This section follows a search for the biaxial strain in the (010) plane at which the effective electron mass of Zr2SiGeO8 (Pmmm) equals 0.423 mₑ within 0.006 mₑ, using PBEsol in Quantum ESPRESSO. It is worth keeping in mind that the runs are limited to a fixed set of settings, namely -1.5, -1, -0.5 and 0 %.

A first calculation at 0 % yields 0.384 mₑ. Since the first run, made at the end of the range, gave a value that was too low, every setting that could raise it lies on the same side. We take -1 % next and find 0.465 mₑ. The linear estimate from the last two runs is about -0.48 %. The nearest available setting is -0.5 %, and there the value is 0.421 mₑ. This result is close enough to the target of 0.423 mₑ, and the search stops after three runs.